Screening of crystals of three elements by minimum direct gap

Using PBEsol in Quantum ESPRESSO, the minimum direct gap of 10 crystals of three elements is calculated one candidate at a time until one lies within 0.1 eV of 2.1 eV.

For each candidate, the mean nearest-neighbour distance from earlier calculations is given in the table.

| candidate | mean nearest-neighbour distance (Å) |
|---|---|
| Ba2NF (R-3m) | 2.78 |
| MgCdS2 (I-42d) | 2.46 |
| NaClO4 (Cmcm) | 1.62 |
| AlInP2 (I-42d) | 2.41 |
| Ca2Nb2O7 (Fd-3m) | 2.05 |
| TiNiSi (half-Heusler) | 2.39 |
| HfTiO4 (Pmc2_1) | 1.89 |
| Al3AsP2 (I-4m2) | 2.39 |
| LaNbO4 (C2/c) | 1.97 |
| AlBN2 (C2) | 1.56 |

For crystals of three elements, earlier results indicate that the minimum direct gap is mostly smaller where the mean nearest-neighbour distance is larger. The choice of candidates follows this.

We start with Ba2NF, which gives 0.9 eV. Being below the target, this calls for a smaller mean nearest-neighbour distance. MgCdS2, at 2.46 Å, gives 2.1 eV. This result lies within the tolerance, so this crystal is the one looked for.